Tuning the mean nearest-neighbour distance of Al2AsP (R3m) by biaxial strain in the (0001) plane

For Al2AsP (R3m), the biaxial strain in the (0001) plane is sought at which the mean nearest-neighbour distance equals 2.3818 Å to within 0.0010 Å. The runs use GFN1-xTB in tblite. Calculations can be done at -1.5, -0.75, 0, +0.75 and +1.5 % and at no other setting.

At -0.75 %, the first run gives 2.3798 Å. It is known that stretching a crystal usually moves its atoms apart. With the current value too low, the search continues at +0.75 %, which yields 2.3916 Å. Since the target falls between the results at -0.75 % and +0.75 %, a run at 0 %, which lies between the two, comes next and gives 2.3856 Å. Both -0.75 % and 0 % miss 2.3818 Å, although the target lies between their results and no setting exists between them. The best available choice is -0.75 %, which gives 2.3798 Å. A linear estimate puts the crossing near -0.49 %.